**A search among crystals that contain molybdenum for a chosen density of states near the Fermi level**

I searched 11 crystals that contain molybdenum for a density of states near the Fermi level of 0.36 states/eV per atom, allowing 0.01 states/eV per atom. The calculations were made with LDA in VASP, one candidate after another. For the structures themselves, I relied on an earlier relaxation with PBE+D3(BJ).

Each candidate's mean atomic mass, known in advance, is given below:

```
candidate   structure  mean atomic mass (u)
ReMoS4          P-6m2                 68.40
NbMoTeSe3        P3m1                 92.23
TaMo2Se3S3       P3m1                 78.44
TaMoTe3S         P3m1                115.29
ReMoSe3S         P3m1                 91.86
ReMoS4             Pm                 68.40
WMoP2I2         P-6m2                 99.26
MoSnSe3S         P3m1                 80.61
TaMoS4          P-6m2                 67.52
VMoSe2S2        P-6m2                 61.49
NbMo2S6            Cm                 53.02
```

In earlier results for crystals that contain molybdenum, the mean atomic masses and densities of states near the Fermi level mostly rise together, a higher mean atomic mass going with a higher density of states near the Fermi level. I used this when choosing among the candidates. The first candidate was TaMoS4, for which the density of states near the Fermi level came out as 0.40 states/eV per atom. That is too high, so I took a crystal with a lower mean atomic mass next: VMoSe2S2, with a mean atomic mass of 61.49 u. It gave 0.57 states/eV per atom. The value for VMoSe2S2 departed from the target rather than approaching it. The mean atomic mass therefore cannot be all that matters, but the search continued. To bring the value down, the next crystal needed a lower mean atomic mass. I took NbMo2S6, with 53.02 u, and the result was 0.36 states/eV per atom. The target is met by NbMo2S6, at 0.36 states/eV per atom, after three runs in all.